Which of 11 crystals of space group C2/m that contain gold has a density of 15.0 g/cm³, within 0.4 g/cm³? The density is calculated for one candidate at a time, with PET-MAD-S 1.6 in UPET. For every candidate, the mean atomic mass is known in advance and given below.

| candidate | mean atomic mass (u) |
|---|---|
| CaAu2Sn2 | 134 |
| Au3Pd | 174 |
| CuAu2Sn3 | 136 |
| InAu7O4 | 130 |
| NaAu3S2 | 113 |
| LuZrAu4 | 176 |
| K4AgAuP2 | 65 |
| Au2P3 | 97 |
| Zr2Hf2CuAu | 133 |
| Na4AuBiS4 | 63 |
| RbAu3S2 | 123 |

Earlier results for crystals of space group C2/m that contain gold show that those with a higher mean atomic mass mostly have a higher density. This guides the choice of candidates.

The first candidate is CuAu2Sn3, and its density comes out as 10.5 g/cm³. Since the value is too low, we turn to LuZrAu4, with a higher mean atomic mass of 176 u. The result is 15.2 g/cm³. With this result, the search has found its crystal after two runs.